Selection by minimum direct gap among crystals that contain germanium

The minimum direct gap of 9 crystals that contain germanium is calculated one candidate at a time, with PBEsol in GPAW, until one comes within 0.03 eV of 0.88 eV. Structural relaxation preceded these calculations and was performed with r2SCAN+rVV10. The following table gives the known mean atomic mass of every candidate.

| candidate | mean atomic mass (u) |
|---|---|
| Ge4Se3S (Pm) | 69.9 |
| GeSnO2 (P4mm) | 55.8 |
| Ge2TeSe (Pmn2_1) | 88.0 |
| Ge4Te2SeS (Pm) | 82.1 |
| Ge2Bi2Te5 (P-3m1) | 133.5 |
| Ge3PbS4 (Pm) | 69.2 |
| Ge3PbTe4 (Pm) | 116.9 |
| Ge2TeSe (P2_1/m) | 88.0 |
| Ge3PbSe4 (Pm) | 92.6 |

For crystals that contain germanium, a higher mean atomic mass has in earlier results usually been accompanied by a smaller minimum direct gap. The next candidate was selected accordingly. Starting with Ge2TeSe (P2_1/m), the calculated value is 0.47 eV. The result lies below the target, so Ge3PbS4, whose mean atomic mass is lower at 69.2 u, is calculated next. It yields 1.21 eV. A linear estimate from the last two results places the target near a mean atomic mass of 77.6 u. The closest remaining candidate is Ge4Te2SeS (82.1 u), which gives 0.62 eV. A linear estimate based on the two most recent results suggests a mean atomic mass near 76.4 u. Calculated next is Ge4Se3S, the nearest remaining at 69.9 u, giving 0.86 eV. The target is met by Ge4Se3S, at 0.86 eV, after four runs.